For NbN (NiAs type), we want to find the pressure at which the lattice parameter a comes to 3.0006 Å, within 0.0020 Å. We answer this with calculations using RPBE in VASP. It helps to know from the start that runs are possible only at 0, 4, 8 and 12 GPa and at no setting in between.

We begin at 0 GPa. This first run gives 3.0137 Å. At this point the result is too high. Here a basic fact helps us: pressure usually shortens the lattice parameters. Following it, we choose 4 GPa for the next run and obtain 3.0007 Å. We have reached 3.0006 Å within the tolerance, and the search ends here.